Search over the biaxial strain in the (001) plane for a target band gap in Ge4Se3S (Pm)

The target is a band gap of 0.935 eV ± 0.040 eV for Ge4Se3S (Pm). The biaxial strain in the (001) plane is varied and each setting is evaluated with HSE06@PBE in GPAW 26.7.0. Geometries were taken from a preceding rev-vdW-DF2 relaxation. Calculations are available only at the following settings: -3, -2, -1 and 0 %.

The first setting, -2 %, yields 0.707 eV. The result is below the target. A single run does not indicate the direction, so 0 % is tested next, giving 1.217 eV. From a straight line through the last two runs, the target lies at about -1.1 %. The run at -1 %, the closest available setting, gives 0.957 eV. The target of 0.935 eV is thus reached within tolerance after three runs.